The question considered here is the pressure at which SnPb3S4 (Cmmm) attains a mean nearest-neighbour distance of 2.89 Å, with a tolerance of 0.01 Å. Calculations with PBEsol, carried out in VASP 6.6.1, are used to answer it. Calculations are available only at 0, 1.5, 3, 4.5 and 6 GPa.

The search begins at 4.5 GPa, where the result is 2.85 Å. The value obtained so far is too low. Since pressure usually brings the atoms closer together, the next setting is 1.5 GPa, which gives 2.89 Å. This lies within the tolerance, and no further runs are required.